Dependence of the uniaxial stress of Fe2Ni3Pt3 (Cmmm) on strain along [010] under uniaxial stress

This search addresses the strain along [010] under uniaxial stress at which Fe2Ni3Pt3 (Cmmm) attains a uniaxial stress of −2.9 GPa (tolerance 0.6 GPa), using MACE 0.3.16 at the MACE-MPA-0 level. The accessible settings were limited to -3, -1.5, +1.5 and +3 %, and no intermediate values were considered.

At +1.5 %, a value of 3.0 GPa is obtained. −1.5 % was tried next, because the value so far was too high and more stretching needs more tensile stress. It gave −2.8 GPa. The target of −2.9 GPa is thus met within the tolerance, and no further runs were required.